At which strain along [11-20] under uniaxial stress does the band gap of BN (P6_3/mmc) reach 3.41 eV, within 0.01 eV? Calculations with LDA (VWN) in FLEUR answer this. The structures used here were relaxed with rev-vdW-DF2 in advance. Calculations can be run at -2, -1, 0, +1 and +2 % only.

First run at +2 %: 3.31 eV. Because the first run, at the end of the range, already came out too low, the search moves to the remaining side and continues with 0 %: 3.39 eV. Right direction, too short a step. The next run, at −1 %, gives 3.41 eV. This is within the tolerance. The search is complete after three runs.